The question is which biaxial strain in the (111) plane brings the strain normal to the plane of C (diamond) to -0.051 %, within 0.010 %. Calculations with PBE in ABINIT 10.8.3 answer it. The available settings are -1, -0.5, +0.5 and +1 %. No others can be run.

At -1 %, the first result is 0.103 %. So far the result is too high. Since a crystal that is stretched in a plane usually gets thinner across it, the next setting is +0.5 %. It gave -0.057 %. The result lies within the tolerance. No further runs are needed.